The task is to identify which of 8 crystals of the CsCl type that contain iron has a volume per atom of 11.230 Å³ within 0.100 Å³. Candidates are calculated one after another with LDA, using Quantum ESPRESSO.

The candidates are listed below together with their mean atomic masses, which are known in advance.

| candidate | mean atomic mass (u) |
|---|---|
| TiFe | 51.9 |
| GaFe | 62.8 |
| FeSi | 42.0 |
| FePd | 81.1 |
| FePt | 125.5 |
| FeNi | 57.3 |
| MnFe | 55.4 |
| VFe | 53.4 |

Earlier results for crystals of the CsCl type that contain iron show that those with a higher mean atomic mass mostly have a larger volume per atom. This was used to guide the choice of candidates. The search is started with FeSi, which gives 9.938 Å³. Since the value is too low, the search moves to a higher mean atomic mass. For GaFe, with 62.8 u, 11.225 Å³ is obtained. For GaFe, the calculated 11.225 Å³ meets the target of 11.230 Å³, so no further candidates are calculated.